Our goal is to find, among 12 crystals that contain zinc, a crystal with a minimum direct gap of 0.9 eV, to within 0.1 eV. The minimum direct gap is calculated with PBE in SIESTA, one candidate at a time. We took the structures as relaxed with r2SCAN and did not relax them again. For every candidate we already know the mean atomic mass, listed below.

| candidate | mean atomic mass (u) |
|---|---|
| MgZnO2 (Pmmn) | 30 |
| Zn2SiSnO6 (R3) | 37 |
| ZnCdW2O8 (P2) | 56 |
| Mg3Zn2Cd3O8 (Pmm2) | 42 |
| Zn5Te4Se (R3m) | 92 |
| Zn2TeSe (Pm) | 84 |
| ScZn3InO6 (R3m) | 41 |
| Mg5ZnO6 (Amm2) | 24 |
| Ca5ZnO6 (Amm2) | 30 |
| Zn2SeS (P3m1) | 60 |
| Mg4Zn3O7 (R-3m) | 29 |
| Zn5TeSe2S2 (Imm2) | 68 |

For crystals that contain zinc, earlier results suggest that a higher mean atomic mass mostly goes with a smaller minimum direct gap. That tells us which candidate to try. We begin with Mg5ZnO6. The calculation gives 3.1 eV. The result exceeds the target, so a higher mean atomic mass is needed. Zn5Te4Se has 92 u and gives 0.9 eV. That settles it: this is the crystal we were looking for, found after two runs.